We want the uniaxial stress of CdGeAs2 (I-42d) to come to −1.0 GPa, give or take 0.2 GPa, and we look for the strain along [110] under uniaxial stress that does this. Each run is a MACE-MPA-0+D3(BJ) calculation in MACE. The available settings are -3, -1.5, +1.5 and +3 %, and no others can be used for a run.

Our first calculation is at +3 %. It gives 1.5 GPa.

The value so far is too high. Since more stretching needs more tensile stress, the next run uses −1.5 %, which gives −0.9 GPa.

That is within the tolerance, and the search ends here.